# Finding a crystal with a chosen mean nearest-neighbour distance among crystals of space group P4/m

Among 9 crystals of space group P4/m, we search for one whose mean nearest-neighbour distance is 1.9507 Å within 0.0400 Å. The candidates are calculated one by one with PET-OMAD-S, using UPET.

Below are the candidates together with their known mean atomic mass.

| candidate | mean atomic mass (u) |
|---|---|
| Cs2SnPbI6 | 135 |
| Ni8WMo | 75 |
| SrZrB4C4 | 27 |
| Na2TaNbO6 | 42 |
| Sr2NbWO6 | 55 |
| Y4AlPd4Bi | 102 |
| Li2TaAsO6 | 37 |
| Li2TaPO6 | 32 |
| Y4InPd4Bi | 111 |

For crystals of space group P4/m, earlier calculations show that the mean nearest-neighbour distance is mostly larger where the mean atomic mass is higher. We made use of this trend when choosing candidates.

The first candidate is Cs2SnPbI6, and its mean nearest-neighbour distance comes out as 3.2618 Å.

Since the value is too high, the next choice is Li2TaAsO6, with a lower mean atomic mass of 37 u. Its result is 1.9603 Å.

The search stops at Li2TaAsO6, whose result of 1.9603 Å meets the target. It took two runs in all.